The question for KF (rock salt) is at which pressure its minimum direct gap reaches 7.3 eV, within 0.1 eV. I am answering it with PBE calculations in FLEUR. The starting point was a set of structures relaxed earlier with r2SCAN. I have set up calculations at 0, 2.5, 5, 7.5 and 10 GPa only. Settings between these values are not possible.

I started at 0 GPa, which gives 6.3 eV. First run: extreme setting, value too low. Remaining settings lie on one side. Run at 2.5 GPa gives 6.6 eV. A straight line through the last two runs reaches the target at about 8.3 GPa. The nearest available setting is 7.5 GPa, which gives 7.1 eV. Drawing a straight line through the last two results, I estimate the target at roughly 9.5 GPa. I ran the closest available setting, 10 GPa, and got 7.3 eV. With that, the target of 7.3 eV is met within the tolerance, after four runs in total.